For BaSe (rock salt), which pressure gives a density of 5.23 g/cm³ within 0.01 g/cm³? Calculations with PBEsol in VASP 6.6.1 decide. Given: calculations can be carried out at 0, 0.5, 1 and 1.5 GPa and at no intermediate or further setting.

First result, at 0.5 GPa, is 5.17 g/cm³.

The value so far is too low. Since pressure raises the density, the next setting is 1.5 GPa, on the side this indicates. It gives 5.29 g/cm³.

The linear estimate is about 1.00 GPa, and the nearest setting available is 1 GPa. It gives 5.23 g/cm³.

The target is 5.23 g/cm³, and this result is within the tolerance. Total: three runs.

Summary of runs in the sequence carried out:

| pressure (GPa) | density (g/cm³) |
|---|---|
| 0.5 | 5.17 |
| 1.5 | 5.29 |
| 1 | 5.23 |